### Screening of crystals that contain tin for a target mean nearest-neighbour distance

Which of 11 crystals that contain tin has a mean nearest-neighbour distance of 1.796 Å, within 0.030 Å, is examined here with r2SCAN+D3(BJ) in the unnamed code, the mean nearest-neighbour distance being calculated for one candidate at a time. The mean atomic mass is already known for each candidate and is listed in the following table.

```
candidate    structure  mean atomic mass (u)
Ti2Sn2SeS7        P3m1                 53.05
ZrSn3Se8          P2/m                 89.93
Sn4TeS7           P3m1                 68.91
SnO             P4/nmm                 67.35
Li2SnF6           P321                 27.40
Hf2Sn2SeS7        P3m1                 74.82
Zr2Sn2SeS7        P3m1                 60.27
Li6SiSn2F18         P3                 24.04
Si2GeSn3N8          Cm                 42.64
Li6Si2SnF18         P3                 20.68
SnO2          P4_2/nmc                 50.24
```

The choice of candidates was guided by earlier results for crystals that contain tin, according to which those with a higher mean atomic mass mostly show a larger mean nearest-neighbour distance. For SnO2, the first crystal calculated, the mean nearest-neighbour distance comes out as 2.017 Å. This result is too high, so a crystal with a lower mean atomic mass is taken next: Si2GeSn3N8, with a mean atomic mass of 42.64 u. It gives 1.906 Å. A linear estimate from the two most recent results suggests a mean atomic mass of roughly 35.11 u. The closest candidate left is Li2SnF6, at 27.40 u, which yields 1.952 Å. For Li2SnF6, the result departs from the target rather than approaching it, which shows that the mean atomic mass does not fully determine the outcome. The search proceeds. To lower the result, a crystal with a lower mean atomic mass is selected: Li6Si2SnF18 (20.68 u). Its calculation yields 1.813 Å. This crystal meets the target within the tolerance and is thus the one being looked for.